What we want is the pressure at which NaLaSn2O6 (Fm-3m) has a minimum direct gap of 2.300 eV, give or take 0.030 eV. To find it, we run PBE calculations in GPAW. These calculations start from structures relaxed earlier with another method, namely r2SCAN. Here the choice is fixed in advance: a run is possible at 0, 2.5, 5, 7.5 and 10 GPa and at no other setting.

Our first run is at 0 GPa, and it returns 1.787 eV. Because the first run used an extreme setting and undershot, every remaining candidate lies on the same side. Next up is 2.5 GPa, and it comes out at 1.973 eV. A linear estimate from the last two runs points to about 6.9 GPa. Taking the nearest available setting, 7.5 GPa, we get 2.320 eV. Here the result is inside the tolerance, and the search is done after three runs.

Putting it all together, this table has each run in sequence, first to last.

```
pressure (GPa)	minimum direct gap (eV)
0	1.787
2.5	1.973
7.5	2.320
```